### Finding a target mean nearest-neighbour distance among crystals that contain iridium

Among 10 crystals that contain iridium, the task is to find one with a mean nearest-neighbour distance of 2.5870 Å, within 0.0300 Å. Candidates were run with rev-vdW-DF2 in VASP 6.6.1, one by one. The table below gives the mean atomic mass of each candidate, which is known beforehand.

| candidate | mean atomic mass (u) |
|---|---|
| CoIrBi2O6 (P4mm) | 76.5 |
| AlIr (CsCl type) | 109.6 |
| IrSO (P3m1) | 80.1 |
| CoIrAs2O6 (P4mm) | 49.7 |
| AlIrO4 (I4_1md) | 47.2 |
| NiIrSiGe (Pm) | 87.9 |
| AlIr3Pb2I2 (Imm2) | 159.0 |
| InIrO4 (I4_1md) | 61.8 |
| CoIrSb2O6 (P4mm) | 59.1 |
| IrTe6Br3 (R-3c) | 119.8 |

The choice is guided by earlier results for crystals that contain iridium. In these, crystals with a higher mean atomic mass mostly also have a larger mean nearest-neighbour distance. Starting with AlIrO4, the calculated mean nearest-neighbour distance is 1.8992 Å. The result lies below the target. We therefore moved to a higher mean atomic mass and tried IrTe6Br3 (119.8 u), which gives 2.7662 Å. A linear estimate from the last two results points to a mean atomic mass near 104.8 u. The closest remaining candidate is AlIr, at 109.6 u, which yields 2.6033 Å. That settles it. This crystal is the one looked for, after three runs in total.